To find a crystal among 9 sheets that contain molybdenum with an ionisation energy of 5.39 eV (within 0.04 eV), candidates were calculated one after another at the r2SCAN+D3(BJ) level using GPAW 26.7.0. Table entries below give the mean nearest-neighbour distance of each candidate as known from earlier calculations.

| candidate | form | mean nearest-neighbour distance (Å) |
|---|---|---|
| MoSe2 | 2 layers | 2.534 |
| WMoTe4 | single layer | 2.733 |
| WMoTe2S2 | 2 layers | 2.510 |
| MoTeSe | single layer | 2.597 |
| MoS2 | single layer | 2.402 |
| MoSeS | single layer | 2.440 |
| Mo2Se3S | 2 layers | 2.463 |
| WMoSe4 | single layer | 2.526 |
| CdMoTeO6 | single layer | 1.851 |

In earlier results for sheets that contain molybdenum, crystals with a larger mean nearest-neighbour distance mostly had a lower ionisation energy, which guides the selection here.

We began with MoTeSe, whose ionisation energy comes out as 5.19 eV. Since the result falls short of the target, we moved to a smaller mean nearest-neighbour distance and calculated MoSe2 (2.534 Å), obtaining 5.37 eV. After two runs, MoSe2 yields 5.37 eV, which satisfies the target.